Using PBEsol in the unnamed plane-wave code, we search for the pressure at which the volume per atom of Ag2O (Pn-3m) equals 16.17 Å³ within 0.07 Å³. Runs are possible only at 0, 0.3, 0.7, 1.5, 3, 7.5 and 10 GPa.

Run 1 at 0 GPa gives 17.37 Å³.

It is known that pressure lowers the volume per atom. With the value too high, the next setting is 0.3 GPa, and it gives 17.32 Å³.

The last two runs, joined by a straight line, point to about 7.20 GPa. The nearest setting available is 7.5 GPa, which gives 16.18 Å³.

The result meets the target of 16.17 Å³ within tolerance, and the search is complete.